Finding the thickness of a film with (001) faces that gives CaO (rock salt) a chosen ionisation energy

The target is an ionisation energy of 5.178 eV for CaO (rock salt), within 0.008 eV. The setting to vary is the thickness of a film with (001) faces. Each run uses HSE06@PBE in GPAW 26.7.0. Before these calculations, the structures had been relaxed with PBE. Only the following settings can be computed: 4.8, 9.7, 14.5 and 19.4 Å.

The first run is at 9.7 Å. It gives 5.313 eV. This is too high. One run does not show which way to go. A second run at 19.4 Å gives 5.340 eV. The step made things worse. We go the other way, to 4.8 Å. This gives 5.181 eV. The target of 5.178 eV is met within the tolerance. The search stops here.